Which strain along [001] under uniaxial stress gives BaCaTi2O6 (P4/mmm) a mean nearest-neighbour distance of 2.1098 Å, within 0.0008 Å? Each run is a rigid-ion Morse calculation in LAMMPS. Runs are limited to -2, -1, 0, +1 and +2 %.

Starting at +2 %, the result is 2.1255 Å. The last result is too high, and stretching a crystal usually moves its atoms apart. The next run therefore uses 0 % and gives 2.1215 Å. Not far enough yet. -2 %, further on, yields 2.1101 Å. That is near enough to 2.1098 Å, so the search ends after three runs.

Each run from the text above is listed below in the sequence in which it was done.

```
strain (%)  mean nearest-neighbour distance (Å)
2                                        2.1255
0                                        2.1215
-2                                       2.1101
```